### Screening crystals that contain nitrogen for a target band gap

Among 11 crystals that contain nitrogen, we look for a band gap of 3.1 eV, allowing 0.1 eV. Candidates are calculated one after another with PBE+D3(BJ) in GPAW. The geometries used here come from earlier relaxations with PBEsol. The table below gives the known mean atomic mass of every candidate.

```
candidate         mean atomic mass (u)
Ge3N4 (P31c)                        39
AlIn2AsN2 (Imm2)                    60
Al2In5N7 (C2)                       52
Ga3B3AsN5 (Cm)                      32
Ca2N (R-3m)                         31
In4AsN3 (P-43m)                     72
MgSnN2 (R3m)                        43
Ga2PN (P3m1)                        46
MgSiN2 (I-42d)                      20
Sr6AlInN6 (P-6)                     54
Si3Ge3N8 (R3)                       30
```

In earlier results for crystals that contain nitrogen, candidates with a higher mean atomic mass were mostly those with a smaller band gap. This informs which one we try next. AlIn2AsN2 comes first, and its band gap is 0.0 eV. Since the value falls short, we try Si3Ge3N8, whose mean atomic mass is lower at 30 u. It gives 3.1 eV. This is the crystal we were after, which completes the search.